Which of 10 crystals that contain aluminium has a shear modulus of 39 GPa, within 2 GPa? To answer this, the shear modulus is calculated candidate by candidate at the MEAM level using LAMMPS. The candidates are listed below together with their volume per atom, as obtained in earlier calculations.

```
candidate    structure  volume per atom (Å³)
Al3Co       Cu3Au type                 13.81
TiAl2Ni3         P-3m1                 12.21
MgAl           WC type                 19.88
AlNi         CsCl type                 11.91
Al2CoNi           P2/m                 11.86
AlN        zinc blende                 10.40
AlN          NiAs type                  8.96
Al3Co           P4/mmm                 14.09
Al6Co             C2/m                 15.01
AlPt              R-3m                 14.74
```

Among crystals that contain aluminium, previous calculations show that a larger volume per atom generally accompanies a lower shear modulus. The selection is informed by this correlation. The first candidate, AlPt, gives a shear modulus of 47 GPa. As this exceeds the target, a crystal with a larger volume per atom is chosen next: Al6Co, with 15.01 Å³, which gives 38 GPa. This crystal thus satisfies the target, and the search ends after two runs in total.